# Pressure at which Be4Te3Se (P-4m2) attains the wanted lattice parameter c

Sought is the pressure at which Be4Te3Se (P-4m2) has a lattice parameter c of 10.657 Å, within 0.010 Å. Calculations with PBEsol in VASP 6.6.1 are used. Calculations can be carried out only at 0, 2, 4 and 6 GPa.

The calculation at 0 GPa yields 10.958 Å. It is known that pressure usually shortens the lattice parameters. With the current value too high, 4 GPa was therefore chosen next, and 10.750 Å was obtained.

A linear estimate from the last two runs puts the target near 5.8 GPa. At 6 GPa, the closest setting available, 10.661 Å is obtained. With this, 10.657 Å is matched within the tolerance after three runs, and the search is closed.